At what pressure does the density of BN (P-6m2) reach 2.464 g/cm³, within 0.020 g/cm³? Calculations with rVV10 in VASP were used to find out. Calculations are available only at the following settings: 0, 2, 4 and 8 GPa.

A first calculation at 0 GPa yields 2.285 g/cm³. The value so far is too low. Since pressure raises the density, the next setting to try is 2 GPa, which gives 2.387 g/cm³. A straight-line estimate through the last two runs lands at about 3.5 GPa. Since 4 GPa is the nearest available setting, that was run next, giving 2.465 g/cm³. That meets the target within the tolerance, which ends the search after three runs.

The following table gathers the runs described above, listed in the sequence in which they were made.

| pressure (GPa) | density (g/cm³) |
|---|---|
| 0 | 2.285 |
| 2 | 2.387 |
| 4 | 2.465 |